A crystal with a chosen substitution energy from among point defects in crystals that contain aluminium

We search 11 point defects in crystals that contain aluminium for one with a substitution energy of 0.80 eV (to within 0.10 eV), calculating candidates one by one with PET-MAD-S 1.6+D3(BJ) in UPET 0.3.1.

Earlier calculations give the change in volume per atom of each candidate, listed below.

```
candidate	crystal structure	defect	change in volume (%)
Sc3AlN4	R-3m	Pb-doped, cell of 32 atoms	2.135
GaAl3As4	P-43m	Zn-doped, cell of 32 atoms	-0.235
AlIn3P4	P-43m	Hg-doped, cell of 32 atoms	1.239
AlGaIn2Sb4	Cm	Ge-doped, cell of 32 atoms	0.255
ScAl3C3	P6_3/mmc	Sn-doped, cell of 56 atoms	1.195
Y3Al2GaIn2N8	Cm	Zr-doped, cell of 32 atoms	-1.815
Al2PN	P3m1	Hg-doped, cell of 36 atoms	1.942
AlGaSbAs	P3m1	Se-doped, −2% biaxial strain in the (0001) plane, cell of 36 atoms	-0.528
Al4Sb3As	P-43m	Zn-doped, cell of 32 atoms	-0.267
Al2Ga5As7	R3m	Zn-doped, cell of 42 atoms	-0.222
Al2GaAs2P	P3m1	Si-doped, cell of 24 atoms	0.348
```

For point defects in crystals that contain aluminium, earlier results suggest that the substitution energy is mostly higher where the change in volume per atom is larger, and the search follows this trend.

The first result, for Sn-doped ScAl3C3, is 2.19 eV.

To bring the value down, the search moves to a smaller change in volume per atom and takes Si-doped Al2GaAs2P (0.348 %), which gives 2.18 eV.

The value is above the target. The next candidate should have a smaller change in volume per atom. Zn-doped Al4Sb3As has -0.267 %, and it gives 0.50 eV.

Drawing a straight line through the latest two results gives a change in volume per atom of about -0.157 %. We calculate Zn-doped Al2Ga5As7 (-0.222 %) and obtain 0.56 eV.

Since the value falls short, we try Ge-doped AlGaIn2Sb4, whose change in volume per atom is larger at 0.255 %. It gives 0.81 eV.

The search ends here, since this crystal is the one that matches 0.80 eV.